## Target mean nearest-neighbour distance among crystals of space group Cmmm

Among 12 crystals of space group Cmmm, the workflow seeks one with a mean nearest-neighbour distance within 0.03 Å of 2.58 Å, calculating the mean nearest-neighbour distance with MACE-MPA-0 in MACE 0.3.16 for one candidate at a time. Each candidate is listed with its known mean atomic mass:

```
candidate   mean atomic mass (u)
BaSr2Zr3O9                  48.7
Ni3PdSi8                    42.3
Zr4CN                       65.2
Fe5Co                       56.4
ScSbO4                      38.5
Lu2CoRu5B4                  79.8
TiSi2SnO8                   29.2
Fe4Co3Pd                    63.3
ScPO4                       23.3
Al4CoPtRu2                  70.5
Fe2CoNi                     57.3
ScAsO4                      30.6
```

In earlier results on crystals of space group Cmmm, mean atomic masses and mean nearest-neighbour distances mostly rise together, a higher mean atomic mass going with a larger mean nearest-neighbour distance. The search relies on this.

1. TiSi2SnO8 comes first and gives 1.84 Å.
2. Too low. A candidate with a higher mean atomic mass is next, Al4CoPtRu2 (70.5 u), which gives 2.56 Å.

This crystal is the one sought, and the search ends.